Selection among crystals of space group Cmc2_1 by minimum direct gap

Which of 13 crystals of space group Cmc2_1 has a minimum direct gap of 1.22 eV, within 0.20 eV? Candidates were calculated one after another with rev-vdW-DF2 in VASP 6.6.1. Below, the candidates are listed together with their volume per atom, taken from earlier calculations.

| candidate | volume per atom (Å³) |
|---|---|
| ClF3 | 14.6 |
| H2O | 9.7 |
| IF3 | 17.3 |
| HfGeTe4 | 29.3 |
| AsN | 14.9 |
| ZnSnO2 | 13.8 |
| AlHO2 | 8.1 |
| SiP | 20.5 |
| ZrGeTe4 | 29.6 |
| Sn2SbS2Br3 | 29.4 |
| ScHO2 | 10.6 |
| GeSnS2 | 23.2 |
| SnO | 18.0 |

In earlier results for crystals of space group Cmc2_1, those with a larger volume per atom were mostly found to have a smaller minimum direct gap, and the candidates were selected accordingly.

Starting with Sn2SbS2Br3, we obtain a minimum direct gap of 0.87 eV. The result falls short of the target. Moving to a smaller volume per atom, we calculated HfGeTe4 (29.3 Å³) and obtained 0.26 eV. Moving away from the target, the result of HfGeTe4 shows that the volume per atom is not the only relevant factor. We continued with further candidates. Next, GeSnS2 was chosen for its smaller volume per atom of 23.2 Å³, since the previous value was too low. It yields 1.00 eV. Following the linear estimate of about 21.4 Å³ for the volume per atom, the next candidate was SiP (20.5 Å³), which yields 1.28 eV. Accordingly, this is the crystal being sought, found after four runs.